# Setting the density of FeCo3Ge (Cmcm) through control of pressure

For FeCo3Ge (Cmcm), the pressure is sought at which the density comes to 9.24 g/cm³, with a tolerance of 0.01 g/cm³. Each run uses PBEsol as implemented in the unnamed code. The available runs are restricted to the settings 0, 2, 4 and 6 GPa.

The search starts at 0 GPa, where the result is 9.16 g/cm³. It is known that pressure raises the density. With the present value too low, the appropriate next setting is 4 GPa, and it gives 9.32 g/cm³. The last two results, joined by a straight line, reach the target at roughly 2.0 GPa. At 2 GPa, the nearest available setting, the result is 9.24 g/cm³. With this result the target of 9.24 g/cm³ is met within the tolerance, and the search ends.